## A crystal with a chosen elastic constant C11 among crystals that contain nickel

Which of these 14 crystals that contain nickel comes to an elastic constant C11 of 133 GPa, within 9 GPa? Each is calculated in turn with SevenNet-0 using SevenNet.

For each candidate, the volume per atom is already known from previous calculations:

\begin{tabular}{lrr}
\hline
candidate & structure & volume per atom (Å³) \\
\hline
AlNi & CsCl type & 12.02 \\
Co2Ni & CdI2 type & 10.88 \\
V2Ni2N & P4/mmm & 11.05 \\
NiAg & P4/mmm & 14.20 \\
Ni2RuSi6 & P-3m1 & 13.95 \\
NiSnSb2 & R3m & 28.76 \\
In2Ni3Pd & I4mm & 15.70 \\
Fe2Co3Ni5 & P4/mmm & 11.07 \\
Al4Ni3Ru & P4/mmm & 12.46 \\
CoNi2Pd & P-6m2 & 12.17 \\
MnNi3 & Cu3Au type & 11.27 \\
CoNiPt & P4/nmm & 12.56 \\
Ni2CuAg3Sn2 & P-4m2 & 16.19 \\
BeFeNiSi & F-43m & 9.71 \\
\hline
\end{tabular}

Earlier results for crystals that contain nickel show that those with a larger volume per atom mostly have a lower elastic constant C11. This guides the choice among the candidates.

For AlNi, calculated first, the result is 190 GPa. Too high. The next candidate should have a larger volume per atom, so we take NiAg (14.20 Å³). Its result is 246 GPa. Against the rule of thumb, NiAg lies further from the target. Other factors than the volume per atom play a part, and we go on. To lower the result, we choose Ni2CuAg3Sn2, whose volume per atom of 16.19 Å³ is larger. The calculation gives 123 GPa. A straight line through the last two results puts the target at a volume per atom of about 16.03 Å³. Of the remaining candidates, In2Ni3Pd comes nearest, with 15.70 Å³, and it gives 134 GPa. That settles the search: this crystal is the one wanted.